This section shows how to search a set of 9 films that contain scandium for a band gap of 0.58 eV, within 0.10 eV. The band gap of each candidate is calculated in turn with PBEsol in Quantum ESPRESSO. For each candidate, the mean nearest-neighbour distance is known from earlier calculations and is shown below.

| candidate | crystal structure | film | mean nearest-neighbour distance (Å) |
|---|---|---|---|
| Sc4GaN5(110) | C2/m | 5.9 Å | 1.9946 |
| ScAsO4(110) | I4_1/amd | 9.5 Å | 1.7840 |
| ScZrCu2(110) | P4/mmm | 9.0 Å | 2.6400 |
| ScGaN2(100) | Pmn2_1 | 6.7 Å | 1.9222 |
| ScNbO4(100) | Pmn2_1 | 10.2 Å | 1.9023 |
| LiScTe2(11-20) | R3m | 4.6 Å | 2.7524 |
| ScAlN2(10-10) | R-3m | 3.5 Å | 1.9452 |
| ScAlO3(100) | C2/m | 6.2 Å | 1.8294 |
| Y2ScInN4(11-20) | R3m | 5.0 Å | 2.1449 |

Earlier results for films that contain scandium show that those with a larger mean nearest-neighbour distance mostly have a smaller band gap. We use this trend to guide our choice.

We begin with ScAsO4(110). Its band gap comes out as 3.25 eV. Because this is too high, the next run is for ScZrCu2(110), a crystal with a larger mean nearest-neighbour distance (2.6400 Å). It yields 0.00 eV. The result lies below the target. We therefore turn to Sc4GaN5(110), which has a smaller mean nearest-neighbour distance of 1.9946 Å, and obtain 1.09 eV. We are above the target, so we look for a larger mean nearest-neighbour distance. The choice falls on Y2ScInN4(11-20), with 2.1449 Å, which gives 0.62 eV. This crystal meets the target within the tolerance, which concludes the search.